Finding the share of Se replaced by S that gives Cd3HgSe4 (Pm) a chosen lattice parameter a

Which share of Se replaced by S gives Cd3HgSe4 (Pm) a lattice parameter a of 6.77 Å, within 0.02 Å? We find out by calculation with PET-MAD-S 1.6+D3(BJ) in UPET. Only the settings 0, 25, 50, 75 and 100 % are open to us.

The starting point is 75 %. There the value is 6.82 Å. The value lies above the target. One point does not fix the direction. So we try 50 % next, which gives 6.91 Å. By a linear estimate, the target lies at about 89 %. The nearest setting available is 100 %, which yields 6.74 Å. 75 % and 100 % are neighbouring settings. The target of 6.77 Å lies between their results. Neither result is within the tolerance. The closest run is 100 %, at 6.74 Å. A straight line between the two results reaches the target at about 91 %.